# Finding the pressure that gives HgPbSeS (Pmm2) the wanted lattice parameter c

For HgPbSeS (Pmm2), we look for the pressure at which the lattice parameter c comes to 4.0593 Å, allowing 0.0090 Å either way. We use PBEsol in VASP 6.6.1 for each calculation. Only the settings 0, 1.5, 3, 4.5 and 6 GPa can be used for the runs, so we have to pick from this list.

We start at 0 GPa and get 4.2109 Å. So far the value is too high. Here some physics helps: pressure usually shortens the lattice parameters. Following that, we try 1.5 GPa and get 4.1154 Å. A straight line through the last two runs reaches the target at about 2.4 GPa. The nearest setting available is 3 GPa, and it gives 4.0833 Å. Following a straight line through the last two runs, the target should be at about 4.1 GPa. So we try 4.5 GPa, the nearest available setting, and get 4.0541 Å. That is close enough to the target of 4.0593 Å, so the search stops here after four runs.